### The minimum direct gap of LiF (rock salt) as a function of pressure

At which pressure does the minimum direct gap of LiF (rock salt) come to 16.2 eV, within 0.1 eV? We answer this with calculations using GLLB-SC in GPAW 26.7.0. The geometries were not relaxed in this step, but earlier with r2SCAN. Only the settings 0, 5, 10 and 20 GPa were available for the calculations.

The search begins at 0 GPa, with a result of 15.2 eV. With the first run at an extreme setting and its value too low, every remaining setting lies on one side of it. Of these, we take 5 GPa next, and it gives 15.7 eV. Going by a straight line through the last two runs, the target lies at about 10.0 GPa. So the next run is at 10 GPa, the nearest possible setting, which gives 16.2 eV. The result is within the tolerance, so the search is complete after three runs in total.